Which of 13 crystals that contain tantalum has a formation energy of −2.987 eV/atom within 0.100 eV/atom? Candidates calculated in turn with MACE-MPA-0 using MACE. Candidates with their volume per atom, as calculated before:

```
candidate    structure  volume per atom (Å³)
Ca2TaSnO6       P4/mmm                13.493
SrLi2Ta2Te7     I4/mmm                28.306
Ta2NbGe6          C222                16.233
MgTa2SiO8           P2                10.430
Ta2WSi6           C222                14.063
TaSnPb2O6       P4/mmm                14.172
TaRuC2             P-6                11.281
Ta3Al             R-3m                17.351
LaTaSi2O8          I-4                10.956
Y3TaO7          C222_1                13.698
Ta4Co2WMo       P4/mmm                15.618
DyTaO4            P2/c                12.600
ZrTa5Ge3C3        P3m1                17.438
```

For crystals that contain tantalum, earlier results give a trend: where the volume per atom is larger, the formation energy is mostly higher. The choice of candidates follows this.

The first candidate, Ca2TaSnO6, gives −2.576 eV/atom.

Above target. The next candidate, TaRuC2, has a smaller volume per atom of 11.281 Å³ and returns 0.427 eV/atom.

Against the heuristic: TaRuC2 is further from the target. Volume per atom is not all that counts. Continuing. To bring the value down, MgTa2SiO8 (volume per atom 10.430 Å³, so smaller) is tried: −2.930 eV/atom.

This crystal fits. No further candidates checked.